We have 9 films with (11-20) faces that contain sulfur. We want one with an ionisation energy of 6.1 eV, give or take 0.1 eV. Each candidate is calculated separately with WC in GPAW. The structures used here were not relaxed with the same method. They were relaxed beforehand with PBE.

Before we start, let us look at what is known. Earlier calculations provide the band gap of each candidate. The table lists them.

| candidate | crystal structure | film | band gap (eV) |
|---|---|---|---|
| ZnS(11-20) | wurtzite | 5.8 Å | 2.721 |
| GaAuTeS(11-20) | R3m | 8.5 Å | 1.107 |
| KBiS2(11-20) | R-3m | 8.3 Å | 1.954 |
| SnPb2SeS2(11-20) | P3m1 | 4.3 Å | 1.402 |
| Cd2HgSeS2(11-20) | P3m1 | 4.3 Å | 1.684 |
| Pb2TeS(11-20) | R-3m | 8.9 Å | 1.169 |
| In2CS(11-20) | R3m | 11.5 Å | 0.286 |
| Zn2SeS(11-20) | R3m | 4.0 Å | 2.826 |
| Cd2SeS(11-20) | R3m | 6.4 Å | 1.541 |

Earlier results for films with (11-20) faces that contain sulfur show a trend. Those with a larger band gap mostly have a higher ionisation energy. We use this to guide our choice.

The search starts at KBiS2(11-20). There the ionisation energy is 4.4 eV.

The value lies below the target. The next candidate should have a larger band gap. Zn2SeS(11-20) has 2.826 eV, and it gives 6.0 eV.

That is a match. The crystal meets the target of 6.1 eV, and the search ends after two runs.